For SiC (I-4m2), the volume per atom should reach 10.40 Å³, within 0.02 Å³. The biaxial strain in the (001) plane needed is found with r2SCAN in the unnamed plane-wave code. Calculations are available only at -2, -1, 0, +1 and +2 %.

Starting at 0 %, the value is 10.66 Å³.

-1 % comes next and gives 10.54 Å³. It was chosen because the value so far is too high and stretching a crystal usually gives it more volume.

Through the last two results, a straight line meets the target at about -2.2 %, so the next run is at -2 %. It gives 10.40 Å³.

That is close enough to 10.40 Å³. The search needed three runs in all.